**Pressure as a means of setting the density of TiTaGaO6 (P4_2nm)**

This entry records the search for the pressure at which the density of TiTaGaO6 (P4_2nm) reaches 6.761 g/cm³, within 0.010 g/cm³. Each run is a MACE-MPA-0 calculation performed in MACE 0.3.16. Calculations are available only at the following settings: 0, 2.5, 5 and 7.5 GPa.

A first calculation at 7.5 GPa returns 6.835 g/cm³. So far the result is too high. It is known that pressure raises the density. The search therefore moves to 5 GPa, which yields 6.760 g/cm³. The result is within the tolerance, so no further run is needed. In total, two runs were made.